The task here is to pick out, from 11 crystals that contain gallium, one with a formation energy of −0.5459 eV/atom to within 0.0400 eV/atom. The formation energy is calculated one crystal after another, using PET-OMat-S+D3(BJ) in UPET 0.3.1. For each candidate, the mean nearest-neighbour distance from earlier calculations is as follows.

| candidate | structure | mean nearest-neighbour distance (Å) |
|---|---|---|
| GaInSb2 | R3m | 2.70 |
| AlGaInAs3 | Cm | 2.49 |
| Sc2Ga3InN6 | P3m1 | 2.18 |
| AlGaSbP | R3m | 2.44 |
| Sc3GaN4 | C2/m | 2.17 |
| AlGa4As4P | Cm | 2.42 |
| Al7GaTe4Se4 | R3m | 2.54 |
| Al6GaP7 | I-4m2 | 2.36 |
| Ga2In2Sb2AsP | Pm | 2.51 |
| ScGaN2 | R3m | 2.00 |
| YScGa2N4 | I-4 | 2.03 |

The choice leans on earlier results for crystals that contain gallium, where a larger mean nearest-neighbour distance has mostly meant a higher formation energy. AlGaSbP goes first and comes out at −0.2309 eV/atom. Too high. Going to a smaller mean nearest-neighbour distance, I picked Sc2Ga3InN6 (2.18 Å), which gives −0.7428 eV/atom. A linear estimate from the two most recent results suggests a mean nearest-neighbour distance of approximately 2.28 Å. The nearest remaining candidate is Al6GaP7, with 2.36 Å, which yields −0.5534 eV/atom. That is the one. Finished after three runs.